The biaxial strain in the (100) plane at which Ca4HfN4 (P-1) reaches a target band gap

We look for the biaxial strain in the (100) plane at which the band gap of Ca4HfN4 (P-1) reaches 1.571 eV within 0.007 eV, and answer this with r2SCAN calculations in VASP 6.6.1. Calculations are possible at -2, -1, 0, +1 and +2 % and at no intermediate or further settings.

At 0 %, the first run yields 1.609 eV. The value is too high. With only one run we cannot tell the direction, so we try -2 % as well and obtain 1.681 eV. A straight line through the two latest results crosses the target near +1.1 %. We therefore calculate at +1 %, the nearest setting, and get 1.575 eV. The value falls within the tolerance, and the search concludes here.